Mo (bcc): strain along [111] under uniaxial stress required for a given Drude plasma energy

Problem: at which strain along [111] under uniaxial stress does the Drude plasma energy of Mo (bcc) reach 8.752 eV, within 0.006 eV? Calculations with PBE in Elk answer this. The crystal structures had been relaxed with PBEsol beforehand. Runs can be carried out at 0, +1, +2 and +3 % and at no other setting.

A first calculation at 0 % returns 8.833 eV. The first run, made at the end of the available range, gave too high a value. This leaves the settings on one side only. Of these, +1 % is next, and it yields 8.774 eV.

The step was in the right direction but too small. At +3 %, further along, the value is 8.719 eV. The linear estimate from the last two runs is about +1.8 %. The next run is at the nearest setting, +2 %, and gives 8.751 eV. With 8.751 eV at +2 %, the condition is fulfilled after four runs.